We searched for the biaxial strain in the (001) plane at which the minimum direct gap of SrLuCuS3 (Cmcm) equals 1.810 eV to within 0.006 eV. All runs used r2SCAN as implemented in GPAW 26.7.0. The accessible settings are restricted to -1.5, 0, +1.5 and +3 %.

A first calculation at −1.5 % yielded 1.703 eV.

Starting at the limit of the range, the first run gave too low a value. The remaining settings all lie on one side of it. Of these, +1.5 % comes next. Its run gives 1.798 eV.

The last run approached the target but did not reach it. The next run, further along at +3 %, yielded 1.814 eV.

This lies within the tolerance of the target value. No further runs are needed.

From interpolation between the runs, exactly 1.810 eV corresponds to about +2.62 %.